For SiGe (P6_3/mmc), we need the strain along [11-20] under uniaxial stress at which its volume per atom comes to 21.277 Å³ within 0.030 Å³. We find it with Tersoff runs in LAMMPS 22 Jul 2025. Only the settings -2.4, -1.2, 0, +1.2 and +2.4 % are available for runs.

Starting at +1.2 %, the calculation yields 21.425 Å³.

It is known that stretching a crystal usually gives it more volume. As the current value is too high, the search moves to 0 % and obtains 21.280 Å³. The target of 21.277 Å³ is thus met within the tolerance after two runs.